At which biaxial strain in the (0001) plane does the density of GaInSe2 (P6_3mc) reach 5.26 g/cm³, within 0.01 g/cm³? I answer this with rev-vdW-DF2 calculations in VASP. The available settings are -1.5, -1, -0.5 and 0 %. I cannot run the calculation at any other value.

I start at 0 %, which gives 5.18 g/cm³. So far the result has been too low. Stretching a crystal usually lowers its density, which is why I chose −0.5 % for the next run. The result was 5.22 g/cm³. From the last two runs, a linear estimate gives roughly −1.00 %. I use −1 %, as close as the settings allow, and get 5.26 g/cm³. The value is within the tolerance, which completes the search in three runs.